### Locating the biaxial strain in the (0001) plane at which ScAlO3 (R3c) reaches a target band gap

Calculations with PBE in VASP determine at which biaxial strain in the (0001) plane the band gap of ScAlO3 (R3c) comes to 4.62 eV within 0.03 eV. The available settings are limited to 0, +1, +2 and +3 %.

Our starting point is 0 %, with a result of 4.67 eV. The result at the extreme setting exceeds the target, which leaves settings on a single side. Of these, +2 % is the next to run, and it returns 4.42 eV. The runs at 0 % and +2 % fall on either side of the target. We choose +1 %, between them, and find 4.54 eV. No setting meets the tolerance. The target of 4.62 eV lies between the results for 0 % and +1 %, which are neighbouring settings, but neither result falls within the tolerance. The closer of the two is 0 %, with 4.67 eV. A linear interpolation between the two results reaches the target at about +0.4 %.